For GaInAs2 (P3m1), the minimum direct gap depends on the thickness of a film with (11-20) faces. Runs with PBE in the unnamed code are used to find where it equals 1.116 eV, within 0.050 eV. Only the settings 4.2, 6.3, 8.4 and 10.5 Å can be computed.

Starting at 10.5 Å, we obtain 0.817 eV. The opening run sat at one end of the range of settings. Its value is too low. This leaves only the settings on one side. The search continues with 6.3 Å, which yields 1.247 eV. The target lies between the results at 6.3 Å and 10.5 Å. The next run is therefore at 8.4 Å, between the two, and gives 1.119 eV. The result falls within the tolerance around the target. The search is complete after three runs.